We ask at which biaxial strain in the (001) plane the density of GeSn3Se3S5 (Pm) reaches 4.972 g/cm³, within 0.006 g/cm³. PBE+D3(BJ) calculations in VASP answer this. Calculations are available only at -0.8, 0, +0.8 and +1.6 %.

The search begins at 0 %, with a result of 5.024 g/cm³.
The value so far is too high. Since stretching a crystal usually lowers its density, the next run uses +0.8 %. It gives 4.985 g/cm³.
The direction is right. The step was not large enough, so we continue to +1.6 %. It gives 4.953 g/cm³.
No setting meets the tolerance. The target of 4.972 g/cm³ lies between the results for +0.8 % and +1.6 %, two neighbouring settings. The closer one is +0.8 %, with 4.985 g/cm³. A straight line between the two results reaches the target near +1.12 %.